Selecting from vanadium-doped crystals by substitution energy

The aim is to find which of 11 vanadium-doped crystals has a substitution energy of 0.89 eV, within 0.09 eV. The substitution energy is calculated for one candidate at a time with r2SCAN in VASP. Earlier calculations give the distance to the site's neighbours for every candidate, as shown in the following table.

| candidate | crystal structure | defect | mean distance to neighbours (Å) |
|---|---|---|---|
| Zr4Ti4N5 | P-4m2 | V-doped, cell of 26 atoms | 2.192 |
| Zr2HfTiO8 | I-4 | V-doped, cell of 48 atoms | 1.826 |
| TaSe2 | – | V-doped, sheet, cell of 36 atoms | 2.583 |
| HfTiB4 | P6/mmm | V-doped, cell of 24 atoms | 2.368 |
| Hf2TiC3 | P-3m1 | V-doped, cell of 24 atoms | 2.188 |
| Ti3Cu | Cu3Au type | V-doped, cell of 32 atoms | 2.753 |
| ZrTi3N4 | Pm-3m | V-doped, cell of 32 atoms | 2.100 |
| ZrHfTiN3 | P3m1 | V-doped, cell of 24 atoms | 2.210 |
| ZnCd3Se4 | P-43m | V-doped, cell of 32 atoms | 2.516 |
| Hf2Si3C5 | R3m | V-doped, cell of 30 atoms | 1.965 |
| Ba2HfTiO6 | Fm-3m | V-doped, cell of 40 atoms | 1.972 |

The candidates are vanadium-doped crystals. For such vanadium-doped crystals, earlier results link a larger distance to the site's neighbours with a lower substitution energy in most cases. The choice relies on this link. Starting with V-doped TaSe2, the result is −0.32 eV. Below target. Next is V-doped Hf2TiC3, chosen for its smaller distance to the site's neighbours (2.188 Å), with the result 1.16 eV. Joining the two most recent results by a straight line indicates a distance to the site's neighbours of about 2.260 Å. Among those left, V-doped ZrHfTiN3 (2.210 Å) lies nearest and gives 1.82 eV. Contrary to the expected trend, V-doped ZrHfTiN3 moved the value away from the target. The distance to the site's neighbours is therefore not the only factor, and the search goes on. Since the value is above the target, a crystal with a larger distance to the site's neighbours is chosen next. This is V-doped ZnCd3Se4 (2.516 Å), which gives 0.89 eV. With this result the target of 0.89 eV is met, and the search stops after four runs.